**Setting share of O replaced by P to obtain a target lattice parameter c for MoSn3O8 (Cmmm)**

At which share of O replaced by P would the lattice parameter c of MoSn3O8 (Cmmm) come to 6.511 Å, within 0.006 Å? This was determined by PBEsol calculations in the unnamed code. Only the settings 0, 3.12, 6.25 and 12.5 % were available for the runs.

Starting at 6.25 %, the calculated value was 6.584 Å. As the value exceeded the target and one run could not show the direction, a second run was made at 0 %. It returned 6.459 Å. The last two runs, joined by a straight line, pointed to about 2.6 %. At 3.12 %, the closest available setting, the result was 6.510 Å. With the result within the tolerance around the target of 6.511 Å, the search was complete after three runs.